For Sr2BrN (R-3m), the band gap should reach 1.075 eV, give or take 0.020 eV. The setting varied is the share of Sr replaced by Ba, and each run uses LDA (VWN) in FLEUR. All calculations start from structures that had already been relaxed with PBEsol. Runs are available only at the following settings: 0, 25, 50, 75 and 100 %.

The first run, at 75 %, gives 1.015 eV. Too low so far. To find out which way to move, a second run is done at 50 %, with a result of 1.074 eV. This result is close enough to the target of 1.075 eV, and the search stops after two runs.